## Crystals of space group R-3m: search by minimum direct gap

Which of the 13 crystals of space group R-3m has a minimum direct gap of 1.33 eV, to within 0.30 eV? Calculations with HSE06@PBE in GPAW answer this, taking one candidate at a time. All calculations use structures previously relaxed with PBE. For every candidate the mean atomic mass is available in advance:

| candidate | mean atomic mass (u) |
|---|---|
| NaYO2 | 35.97 |
| K4CdP2 | 47.25 |
| SrCaO2 | 39.92 |
| LuYSe2F2 | 76.64 |
| KYF4 | 34.00 |
| KLi6BiO6 | 27.55 |
| Cs2BrF | 91.18 |
| LiYF4 | 28.64 |
| RbBiSe2 | 113.10 |
| NaAlO2 | 20.49 |
| LiAlO2 | 16.48 |
| SiCO4 | 17.35 |
| Al4C3 | 20.57 |

In earlier results for crystals of space group R-3m, the minimum direct gap mostly falls as the mean atomic mass rises: a higher mean atomic mass goes with a smaller minimum direct gap. The candidates are chosen accordingly. The first run, on KLi6BiO6, yields 3.03 eV. Too high. Next: K4CdP2, with a higher mean atomic mass (47.25 u). Result: 1.49 eV. This crystal is the one sought, and the search ends after two runs.